This search looks for the biaxial strain in the (11-20) plane that brings the band gap of AlBN2 (R3m) to 2.83 eV, to within 0.01 eV, using PBEsol calculations in Quantum ESPRESSO 7.5. The set of permitted settings is limited to -3, -2, -1 and 0 %.

The first run, at 0 %, gives 3.00 eV. With the first run at an end of the range and its value too high, only one direction is left to explore. The workflow continues with -2 %: 2.92 eV. The last step went the right way but not far enough. The next run goes further, to -3 %, and gives 2.83 eV. That lies within the tolerance, which ends the search.

For reference, the runs described above appear below in the order of execution.

```
strain (%)  band gap (eV)
0                    3.00
-2                   2.92
-3                   2.83
```